Which biaxial strain in the (001) plane gives Mg3ZnO4 (Pm-3m) the wanted strain normal to the plane

For Mg3ZnO4 (Pm-3m), we vary the biaxial strain in the (001) plane and calculate the strain normal to the plane with SCAN in VASP until it meets -0.6 %, within 0.1 %. The search is limited to the settings -1.6, -0.8, +0.8 and +1.6 %.

The first run, at +1.6 %, gives -1.1 %.

The current result is too low, and a crystal that is stretched in a plane usually gets thinner across it. The next run therefore uses +0.8 % and yields -0.6 %. With the result inside the tolerance around the target of -0.6 %, the search finishes after two runs.